The question is which of 10 films with (11-20) faces has an ionisation energy of 4.85 eV, within 0.10 eV. The ionisation energy was calculated for one candidate at a time, with revPBE in SIESTA. Structural relaxation was carried out separately, with PBE, prior to these calculations.

Listed here is the band gap of each candidate, as obtained in earlier calculations.

| candidate | crystal structure | film | band gap (eV) |
|---|---|---|---|
| Al4SbAsP2(11-20) | R3m | 8.1 Å | 1.0 |
| LiAlO2(11-20) | R-3m | 8.5 Å | 3.7 |
| Si2GeC(11-20) | R3m | 3.5 Å | 0.6 |
| Sc2SeC(11-20) | R-3m | 7.0 Å | 0.8 |
| Li2WGeO6(11-20) | R-3 | 10.1 Å | 2.1 |
| Ga3Sb2As(11-20) | P3m1 | 4.3 Å | 1.3 |
| YScInN3(11-20) | P3m1 | 5.0 Å | 0.5 |
| Ga2SbAs(11-20) | R3m | 6.3 Å | 0.2 |
| NaNbO2(11-20) | P6_3/mmc | 7.4 Å | 0.2 |
| AlGaIn2Sb4(11-20) | R3m | 9.1 Å | 0.9 |

Earlier results for films with (11-20) faces show that those with a larger band gap mostly also have a higher ionisation energy, and this is used to guide the choice of candidates. The calculation for LiAlO2(11-20), the first candidate, gives 5.74 eV. The value is too high. Moving to a smaller band gap, the next candidate was Li2WGeO6(11-20), with 2.1 eV, and it gave 6.37 eV. The result for Li2WGeO6(11-20) moved away from the target, against the rule of thumb, so the band gap is evidently not all that counts. Since the result is above the target, I chose a crystal with a smaller band gap, namely Sc2SeC(11-20) (0.8 eV), which gave 3.67 eV. A linear estimate from the last two results points to a band gap near 1.4 eV. The closest remaining candidate is Ga3Sb2As(11-20), at 1.3 eV, which gives 4.78 eV. This crystal is accordingly the one that was being looked for, and no further candidates need to be examined.